The search is for a crystal among 11 crystals of two elements whose minimum direct gap is 1.460 eV, within 0.200 eV. Candidates are calculated one at a time with B3LYP in VASP. The geometries come from an earlier relaxation with r2SCAN. The search can draw on the mean atomic mass of each candidate, already known and given in the table below.

```
candidate  structure  mean atomic mass (u)
CO2           P6_222                 14.67
TiO2          P6_222                 26.62
HfO2        P4_2/nmc                 70.16
ZnS           P6_3mc                 48.72
GeO2          P6_222                 34.88
PbS        rock salt                119.63
MoN2        P6_3/mmc                 41.32
GaN         wurtzite                 41.87
SiTe2          I-42d                 94.43
AlN         wurtzite                 20.49
SiS2           I-42d                 30.74
```

Previous results for crystals of two elements show mean atomic mass and minimum direct gap mostly moving in opposite directions, those with a higher mean atomic mass having a smaller minimum direct gap. This guides the selection. For MoN2, the first candidate, the calculated minimum direct gap is 2.056 eV. To bring the value down, a crystal with a higher mean atomic mass is needed. ZnS, with 48.72 u, gives 3.732 eV. Contrary to the rule of thumb, the result for ZnS moved away from the target. The mean atomic mass does not settle the matter, so further candidates follow. To bring the value down, a crystal with a higher mean atomic mass is needed. SiTe2, with 94.43 u, gives 2.653 eV. The result is too high. The next candidate therefore has a higher mean atomic mass: PbS, at 119.63 u, which gives 1.471 eV. This crystal is therefore the one sought, and the search ends.